Using LAMMPS with rigid-ion Morse, we search for the pressure at which the lattice parameter a of MgSc2GeO6 (P2_1/c) equals 4.941 Å, allowing 0.004 Å. Runs can be performed at 0, 5, 10 and 15 GPa, but not at any intermediate setting.

Our first run is at 10 GPa and gives 4.968 Å. So far the value is too high. We know that pressure usually shortens the lattice parameters, so the search continues with 15 GPa and obtains 4.940 Å. This lies within the tolerance, which completes the search.